The aim is to find the biaxial strain in the (0001) plane at which the density of Mg2TiGeO6 (R3) reaches 4.573 g/cm³, within 0.009 g/cm³. Calculations with PET-OMAD-S in UPET are used to answer this. The choice is limited to -3, -2, -1 and 0 %, because runs were possible only at these settings.

A first run at 0 % results in 4.401 g/cm³.

Up to this point the value was too low. It is known that stretching a crystal usually lowers its density, so the search moved to -2 % and obtained 4.516 g/cm³.

The last two runs give a linear estimate of about -3.0 %. The nearest setting to this is -3 %, where the result is 4.578 g/cm³.

The difference from the target is within the tolerance, and the search was complete after three runs.